Finding a match for a given ionisation energy in films that contain aluminium

Which of these 9 films that contain aluminium has an ionisation energy of 5.518 eV, within 0.060 eV? We calculate the ionisation energy one candidate at a time, using r2SCAN in the unnamed code. The crystal structures were relaxed beforehand with PBEsol.

Earlier runs already give the band gap for all candidates. See the table.

| candidate | crystal structure | film | band gap (eV) |
|---|---|---|---|
| Al3InAs4(010) | Cm | 4.1 Å | 2.277 |
| AlIn2Cu3O6(010) | C2/m | 14.2 Å | 0.484 |
| Li2VAlO4(100) | – | 10 Å, V at the surface | 0.908 |
| AlGa4P2N3(11-20) | R3m | 5.1 Å | 1.195 |
| AlIn4Sb2P3(11-20) | R3m | 8.6 Å | 1.306 |
| AlGa3In2N6(10-10) | P31m | 9.9 Å | 1.589 |
| Ga3AlAs4(11-20) | R3m | 4.0 Å | 1.920 |
| AlGaIn2As4(010) | Cm | 6.2 Å | 0.586 |
| AlGa4N5(10-10) | – | 14 Å, Al at the surface | 2.209 |

In earlier results for films that contain aluminium, band gap and ionisation energy mostly rise together. A larger band gap points to a higher ionisation energy. The next candidate is picked on that basis.

Start: AlIn4Sb2P3(11-20), with an ionisation energy of 5.199 eV. Too low. Next is a crystal with a larger band gap: AlGa3In2N6(10-10), at 1.589 eV. It gives 5.571 eV. This is the crystal that was looked for. The search ends after two runs.